From a set of 8 crystals that contain copper, a crystal with a minimum direct gap of 0.752 eV is sought, with a tolerance of 0.040 eV. The minimum direct gap is computed for one candidate at a time using AM05 in VASP.

For all candidates, the formation energy has already been calculated. The values are collected below.

| candidate | formation energy (eV/atom) |
|---|---|
| GaCuS2 (I-42d) | -0.5551 |
| NaCuCl2 (P4/mmm) | -0.8913 |
| Ga3CuP2Te2 (P-4m2) | -0.2909 |
| Mg2AlCuSe4 (I-42m) | -0.8712 |
| Ga2CuPS2 (I-4m2) | -0.4888 |
| CuAgCl2 (R3m) | -0.3243 |
| Ga3CuP2Se2 (P-4m2) | -0.4291 |
| Na2LiCuSe2 (P-6m2) | -0.8189 |

Among crystals that contain copper, a higher formation energy has mostly been found together with a smaller minimum direct gap in earlier results, and the search is directed accordingly.

The first calculation is carried out for Mg2AlCuSe4 and yields a minimum direct gap of 1.434 eV. As the result is too high, a candidate with a higher formation energy is taken next. For Ga2CuPS2 (-0.4888 eV/atom), the calculation gives 0.495 eV. On a linear estimate from the last two results, the target corresponds to a formation energy of about -0.5935 eV/atom. The candidate nearest to this is GaCuS2, at -0.5551 eV/atom, and the calculation gives 0.897 eV. After three runs, the workflow stops with no result in the required range. The selection rule, applied to the values computed so far, indicates a formation energy between -0.5551 eV/atom and -0.4888 eV/atom for the wanted crystal. None of the candidates not yet computed lies in this range. The value closest to it is 0.897 eV, obtained for GaCuS2.